At what strain along [010] under uniaxial stress does MgSnO2 (P2_1/m) have a band gap of 3.447 eV, within 0.004 eV? r2SCAN0 runs in VASP are used to find out. These calculations used structures already relaxed with PBEsol. Runs are possible only at -1, -0.5, 0, +0.5 and +1 %.

At 0 %, the first result is 3.488 eV.

Too high so far. With a single point the direction is unknown, so +1 % is tried next, giving 3.532 eV.

The last two results, joined by a straight line, point to about -0.93 %. At -1 %, the closest setting, the value is 3.447 eV.

Close enough to 3.447 eV. The search stops after three runs.

Below, each run from the text above appears in sequence.

```
strain (%)  band gap (eV)
0                   3.488
1                   3.532
-1                  3.447
```